This study addressed the pressure required for a lattice parameter a of 3.4827 Å in ScNbO4 (P-4m2), within 0.0020 Å. The lattice parameter a was calculated with PBEsol using VASP 6.6.1. Only the settings 0, 3, 6 and 9 GPa were available for the calculations.

We started at 3 GPa and obtained 3.4683 Å.

Because pressure usually shortens the lattice parameters and the last result was too low, the search proceeded to 0 GPa. This run gave 3.4816 Å.

With this value within the tolerance, the search ended.